The biaxial strain in the (0001) plane that gives HgGeS (P3m1) a chosen in-plane stress

At which biaxial strain in the (0001) plane does the in-plane stress of HgGeS (P3m1) reach −1.557 GPa? A deviation of 0.100 GPa is allowed. The runs use optB86b-vdW in VASP. The settings at which a calculation may be performed are restricted to -2.4, -1.2, +1.2 and +2.4 %.

Start at −1.2 %. The result is −0.699 GPa.

So far the result was too high. It is known that more stretching needs more tensile stress. That pointed to −2.4 % as the next setting. The run gave −1.536 GPa.

The target is met within the tolerance. That ends the search after two runs.